The share of Zr replaced by Ti at which Zr2HfCN2 (I4mm) reaches a given lattice parameter c

The runs below search for the share of Zr replaced by Ti that gives Zr2HfCN2 (I4mm) a lattice parameter c of 13.923 Å, allowing 0.030 Å either way. They were done with PBE in CP2K. Calculations exist at 0, 25, 50, 75 and 100 %. Settings in between were not run.

The first setting tried is 100 %, and the result is 13.273 Å. The first run used a setting at one end of the available range, and its value came out too low. Only settings on one side of it remain, so the next run uses 75 %. It gives 13.407 Å. That moved toward the target without reaching it. Going further, to 25 %, gives 13.724 Å. Since the last step did not go far enough, 0 % is tried next, and it gives 13.911 Å. The result is within the tolerance, so the search stops here.